# Crystals that contain cadmium selected by their maximum zone-centre phonon frequency without LO shift

Using PET-MAD-S 1.6 in UPET, we calculate the maximum zone-centre phonon frequency without LO shift of 10 crystals that contain cadmium one at a time until one reaches 176 cm⁻¹, within 10 cm⁻¹.

For each candidate, the table below lists the mean nearest-neighbour distance obtained in earlier calculations.

| candidate | mean nearest-neighbour distance (Å) |
|---|---|
| TiTl2CdTe4 (I-42m) | 2.878 |
| RbYCdN2 (P-4m2) | 2.489 |
| Cd3Br4F2 (I4/mmm) | 2.422 |
| BaLaCd10 (Pmmm) | 3.000 |
| Cd5TeS4 (R-3m) | 2.746 |
| Zn3Cd3Se2S4 (P3m1) | 2.429 |
| InCd2AgS4 (Pmn2_1) | 2.502 |
| Cd4Pb4SeS7 (Cm) | 2.631 |
| CdTe (P3_121) | 2.869 |
| Zn2Cd2TeSe3 (Pmm2) | 2.540 |

Earlier results for crystals that contain cadmium show that those with a larger mean nearest-neighbour distance mostly have a lower maximum zone-centre phonon frequency without LO shift. This trend guides the choice among the candidates.

For InCd2AgS4, the first candidate, the calculated maximum zone-centre phonon frequency without LO shift is 316 cm⁻¹.

Since the value is too high, we move to a crystal with a larger mean nearest-neighbour distance, namely CdTe at 2.869 Å. Its result is 159 cm⁻¹.

That falls short of the target, which points to a smaller mean nearest-neighbour distance. The next candidate is Cd5TeS4 (2.746 Å), and it yields 277 cm⁻¹.

The search can be summarised briefly. Its guiding rule and the values found so far indicate a mean nearest-neighbour distance between 2.746 Å and 2.869 Å for the wanted crystal. No candidate left to try has a value in that window, and so the search concludes without a result. Across the three runs, the value nearest the mark was 159 cm⁻¹, obtained for CdTe.